**Biaxial strain in the (001) plane needed to reach a target density for Cr2GaAuO4 (C2/m)**

Using SevenNet 0.13.0 with SevenNet-0, we look for the biaxial strain in the (001) plane at which the density of Cr2GaAuO4 (C2/m) comes to 7.395 g/cm³, to within 0.020 g/cm³. Sampling is restricted to -2, -1, 0, +1 and +2 %, with nothing in between.

With −1 % as the starting point, the value is 7.611 g/cm³.

Next is +1 %, chosen because stretching a crystal usually lowers its density and the value so far is too high. It gives 7.441 g/cm³.

Following a straight line through the last two runs leads to about +1.5 %. At +2 %, nearest to that, the result is 7.352 g/cm³.

No setting meets the tolerance. The neighbouring settings +1 % and +2 % bracket the target of 7.395 g/cm³, but neither result lies close enough. Closest is +2 %, at 7.352 g/cm³. A straight line between the two results reaches the target at about +1.5 %.